This section searches 12 crystals that contain barium for a transverse speed of sound of 3.03 km/s ± 0.07 km/s. Calculations use rigid-ion Morse in LAMMPS 22 Jul 2025, one candidate at a time.

Each candidate is listed with its known mean atomic mass.

```
candidate,mean atomic mass (u)
BaSr2Sn3O9 (P-3m1),54.18
BaSr2Ti2SnO9 (P3m1),44.73
BaSrTiSnO6 (P4/nmm),48.75
Ba3Zr2O7 (I4/mmm),58.87
Ba3MgO4 (Pm-3m),62.54
BaCaZr2O6 (P4/mmm),45.59
BaZrTi2O7 (Imma),39.66
Ba2ZrO4 (I4/mmm),61.41
Ba6SiGeO10 (I-42m),60.26
BaMg3O4 (Pm-3m),34.28
Ba3ZrSn2O9 (P4/mmm),58.98
BaCaTiO4 (I4mm),41.32
```

Trend used for selection, valid for crystals that contain barium: a higher mean atomic mass usually goes with a lower transverse speed of sound, according to earlier results.

1. The first candidate is BaMg3O4. Its transverse speed of sound is 3.57 km/s.
2. This is too high, so a crystal with a higher mean atomic mass is next: BaCaTiO4, with 41.32 u. It gives 3.00 km/s.

This crystal is the one that was looked for.